Using GFN1-xTB in tblite 0.8.0, we search for the biaxial strain in the (10-10) plane at which the density of In6As5N (P31m) equals 5.814 g/cm³ to within 0.005 g/cm³. The calculations, however, can be carried out only at -1, -0.5, 0, +0.5 and +1 %, so any answer has to come from among these settings.

At 0 %, the first calculation gives a value of 5.843 g/cm³. So far the result is too high. Physics tells us that stretching a crystal usually lowers its density, and following that hint we move to +1 %, where the value comes out at 5.789 g/cm³. Fitting a straight line to the last two points, we expect the target at about +0.54 %, so the next run is at +0.5 %, the nearest available setting. It yields 5.816 g/cm³. Since this is within the tolerance of the target, the search ends at this point.